Calculations with WC in GPAW are used to find, among 12 crystals that contain nitrogen, a crystal with a band gap of 1.68 eV, within 0.10 eV. The candidates are treated one at a time. The crystal structures used in these calculations had previously been relaxed with PBE. The table below gives the mean atomic mass of the candidates, known before the search begins.

```json
[
  {"candidate": "GaInSbN", "structure": "P3m1", "mean atomic mass (u)": 80.1},
  {"candidate": "Sc2TaBiN4", "structure": "P-6m2", "mean atomic mass (u)": 67.0},
  {"candidate": "Ga2InB3N6", "structure": "P3m1", "mean atomic mass (u)": 30.9},
  {"candidate": "YIn2N3", "structure": "Immm", "mean atomic mass (u)": 60.1},
  {"candidate": "YGaInN3", "structure": "Imm2", "mean atomic mass (u)": 52.6},
  {"candidate": "Ga2AsN", "structure": "P3m1", "mean atomic mass (u)": 57.1},
  {"candidate": "ScAlN2", "structure": "P3m1", "mean atomic mass (u)": 25.0},
  {"candidate": "Sc4AlInN6", "structure": "C2", "mean atomic mass (u)": 33.8},
  {"candidate": "GaN", "structure": "wurtzite", "mean atomic mass (u)": 41.9},
  {"candidate": "GaAl3N4", "structure": "Pm", "mean atomic mass (u)": 25.8},
  {"candidate": "TaNbCN", "structure": "P3m1", "mean atomic mass (u)": 75.0},
  {"candidate": "Y5GaN6", "structure": "P3m1", "mean atomic mass (u)": 49.9}
]
```

As earlier results for crystals that contain nitrogen show, those with a higher mean atomic mass mostly have a smaller band gap, and this relationship informs the order in which candidates are examined.

The calculation for ScAlN2, taken first, gives 2.83 eV. This value is too high, so a crystal with a higher mean atomic mass is considered next: GaN, whose mean atomic mass is 41.9 u. It gives 1.69 eV. This crystal is therefore the one that was sought, and the search ends after two runs.